Among 13 crystals that contain hafnium, we look for one whose transverse speed of sound is 2.24 km/s, to within 0.06 km/s. Each candidate is calculated in turn with SevenNet-0, using SevenNet 0.13.0. Before any calculation, we have the mean atomic mass of each candidate, as listed below.

| candidate | mean atomic mass (u) |
|---|---|
| HfTiC (R3m) | 79 |
| Hf2TiSi3C6 (P31m) | 47 |
| HfCo2NiSi4 (Pm) | 58 |
| Hf2TiN2 (R3m) | 87 |
| Hf3Mo3C2N4 (P-3m1) | 75 |
| HfVMoC2 (R3m) | 70 |
| Sr3HfSn2O9 (P4/mmm) | 55 |
| Zr2HfTi3N6 (P3m1) | 49 |
| Hf3C2N (Immm) | 96 |
| HfTaSi2Ge2 (C2) | 93 |
| HfZnO3 (R3c) | 58 |
| HfZn3Al3 (R-3m) | 65 |
| HfTiIr6 (Fm-3m) | 172 |

Within crystals that contain hafnium, earlier results show a higher mean atomic mass mostly paired with a lower transverse speed of sound, and this is what guides the choice here.

The first candidate is Hf2TiN2, whose transverse speed of sound comes out as 2.12 km/s. This is too low, so the next candidate should have a lower mean atomic mass: HfTiC, with a mean atomic mass of 79 u. It gives 2.24 km/s. This crystal satisfies the search, which ends here after two runs.